Ge7Sn (P3m1): adjusting biaxial strain in the (0001) plane to obtain a required mean nearest-neighbour distance

The aim is to find the biaxial strain in the (0001) plane at which Ge7Sn (P3m1) attains a mean nearest-neighbour distance of 2.490 Å (tolerance 0.002 Å). Calculations with PBEsol in GPAW are used to answer this. The admissible settings are limited to -1.5, 0, +1.5 and +3 %.

The first run, at 0 %, gives 2.481 Å. At this stage the result is too low. It is known that stretching a crystal usually moves its atoms apart. The search therefore moves to +3 %, where the value is 2.501 Å.

A linear estimate from the last two results places the target near +1.4 %. At +1.5 %, the closest setting available, the value is 2.491 Å. The target is thereby reached within the tolerance, which ends the search after a total of three runs.

The runs described above are collected in the table that follows, ordered as they were performed.

| strain (%) | mean nearest-neighbour distance (Å) |
|---|---|
| 0 | 2.481 |
| 3 | 2.501 |
| 1.5 | 2.491 |